A target volume per atom among crystals that contain cadmium

Target: a volume per atom of 20.8 Å³, within 0.4 Å³. Candidates: 10 crystals that contain cadmium. Each is calculated in turn with PBE+U in VASP.

Known mean atomic mass of the candidates:

| candidate | structure | mean atomic mass (u) |
|---|---|---|
| Mn6CrCdO12 | R-3 | 34.30 |
| ScV3CdO8 | Cmc2_1 | 33.71 |
| Cd2Fe2O5 | Cc | 46.28 |
| EuCd8Ag4 | I4/mmm | 114.06 |
| Gd2CdP2 | Cmc2_1 | 97.77 |
| MnCdGeO5 | C2/c | 40.00 |
| Ta2Mn2Cd2O9 | P-3c1 | 56.04 |
| Eu2Cd2SiP | Pmmn | 97.97 |
| Cd3Ni3B4O12 | R3 | 34.02 |
| EuCdO2 | P6_322 | 74.09 |

The choice is guided by earlier results for crystals that contain cadmium: where the mean atomic mass is higher, the volume per atom is mostly larger as well. The search starts with ScV3CdO8, which gives 12.2 Å³. Since the value is too low, Gd2CdP2 is tried next for its higher mean atomic mass of 97.77 u. It gives 22.9 Å³. The last two results, joined by a straight line, reach the target at a mean atomic mass of about 85.20 u. Of those left, EuCdO2 (74.09 u) is closest. It gives 18.7 Å³. The search ends here without a match. Going by the results so far and the search rule, the wanted crystal should have a mean atomic mass between 74.09 u and 97.77 u. None of the untried candidates falls in that range. The closest result was that of Gd2CdP2, at 22.9 Å³.